Task: find the biaxial strain in the (010) plane at which the density of Ge2Bi2Te5 (Cm) reaches 6.37 g/cm³, within 0.02 g/cm³. Calculations with PBE in GPAW 26.7.0 answer this. Runs are possible only at 0, +1, +2 and +3 %.

The first run, at 0 %, gives 6.61 g/cm³. Because stretching a crystal usually lowers its density, a value that is too high calls for a move toward +2 %. There the result is 6.37 g/cm³. That meets the target: +2 %, with 6.37 g/cm³, after two runs.